Using VASP 6.6.1 with r2SCAN+rVV10, the mean nearest-neighbour distance was computed candidate by candidate to find which of 12 crystals that contain silver comes to 2.8933 Å within 0.0200 Å.

The table that follows gives the mean atomic mass of each candidate, known in advance.

```
candidate      structure  mean atomic mass (u)
Ag3Hg         Cu3Au type                   131
Ag2PbPI             P3m1                   116
Cu2Ag2TeSe          P4mm                    92
Ag2Te             I4/mmm                   114
AlAg               P-3m1                    67
Ag2O        antifluorite                    77
Cu7AgO4             P2/m                    51
Nb2Ag               Fmmm                    98
AgBiTe2             R-3m                   143
MgAg3         Cu3Au type                    87
AgRu             WC type                   104
Ag2Te             P2_1/c                   114
```

Since, for crystals that contain silver, a higher mean atomic mass has mostly been found together with a larger mean nearest-neighbour distance, this trend served as a guide for the choice.

The search opens with Ag2O, whose mean nearest-neighbour distance comes out at 2.4582 Å.

Since the value is below the target, the next choice is Ag2Te (I4/mmm), whose mean atomic mass is higher at 114 u. The result is 2.8835 Å.

This crystal is therefore the one sought, and the search ends here.